At which pressure does the entropy at 298 K of InTe (rock salt) reach 48.6 J/(K·mol of atoms), within 0.2 J/(K·mol of atoms)? Calculations with PBEsol in VASP should answer this. Only a fixed set of settings can be run here: 0, 1.5, 3 and 6 GPa.

The search begins at 0 GPa, with a result of 49.9 J/(K·mol of atoms).

We started at the end of the range, and the result came out too high. That leaves settings on one side only. Next is 1.5 GPa, which gives 48.6 J/(K·mol of atoms).

That is within the tolerance, so the search stops here.